## Dependence of the electron affinity of GaSb (zinc blende) on thickness of a film with (110) faces

We determine the thickness of a film with (110) faces at which the electron affinity of GaSb (zinc blende) reaches 4.20 eV, within 0.01 eV, using LDA calculations in SIESTA. Prior to these calculations, the structures were relaxed with PBE. Calculations are available only at 4.4, 8.8, 13.2 and 17.6 Å.

Starting at 8.8 Å, we obtain 4.13 eV. This is below the target, and a single run does not show which way to move, so a second run is made at 13.2 Å. It gives 4.19 eV. This value falls within the tolerance, and no further runs are needed.